Problem: for ZnCd2F6 (Immm), which pressure brings the band gap to 2.862 eV within 0.020 eV? Each trial is a PBEsol calculation in GPAW 26.7.0. Before these calculations, the crystal structures were relaxed with rev-vdW-DF2. The search is restricted to 0, 3, 6 and 12 GPa, since no other settings can be run.

Run 1, at 3 GPa, gives 2.912 eV. The value is above the target, but one point gives no direction. A second run at 12 GPa gives 3.138 eV. By a straight line through the last two runs, the target lies at about 1.0 GPa. Running 0 GPa, the closest available, yields 2.820 eV. Result: no setting found. The neighbours 0 GPa and 3 GPa bracket 2.862 eV, both outside the tolerance, and 0 GPa comes closer, at 2.820 eV. Interpolating linearly, 2.862 eV would be reached at about 1.4 GPa.